The search covers 9 crystals of four elements, of which one with a formation energy of -0.61 eV/atom, to within 0.05 eV/atom, is required. Each candidate is calculated individually with LDA in CP2K. For each candidate, the volume per atom has been determined in earlier calculations. These values are collected below.

```
candidate,structure,volume per atom (Å³)
Sn2BrNF4,Pmmm,20.568
Hg2Pb2Te3Se,Pm,31.893
MgCuPI,R3m,21.876
Sc2AlIn2N5,R3m,10.950
ZrCuSiAs,P4/nmm,15.418
Ge2SnPb3P6,P31m,27.042
AlIn4Sb4As,P4mm,26.291
Bi4NClO4,C2/m,17.289
La2SnPbO6,R-3,15.267
```

Previous results for crystals of four elements indicate that the formation energy is mostly higher where the volume per atom is larger. This relation informs the selection.

The first candidate is Ge2SnPb3P6, for which the formation energy comes out as 0.10 eV/atom. Since the value exceeds the target, the next candidate should have a smaller volume per atom. The choice falls on Sn2BrNF4 (20.568 Å³), which gives -1.17 eV/atom. Drawing a straight line through the two most recent results, the target corresponds to a volume per atom of approximately 23.423 Å³. The closest remaining candidate is MgCuPI, at 21.876 Å³, which gives -0.43 eV/atom. The search concluded without a result after three runs. Taken together with the guiding criterion, the computed values indicate a volume per atom between 20.568 Å³ and 21.876 Å³ for the sought crystal, but no untried candidate lies within that range. Of the crystals studied, MgCuPI came nearest, with -0.43 eV/atom.